Calculations with PBE, run in CP2K, are used here to find the biaxial strain in the (001) plane that brings the density of KNbO3 (cubic perovskite) to 4.716 g/cm³ within 0.010 g/cm³. Not every setting is open to calculation. Runs can be carried out at -2, -1, 0, +1 and +2 % only.

Starting at 0 %, the calculation gives 4.566 g/cm³.

The result so far is too low, and physics points the way: stretching a crystal usually lowers its density. Moving accordingly to -2 % gives 4.716 g/cm³. That is within the tolerance, so the search ends after two runs.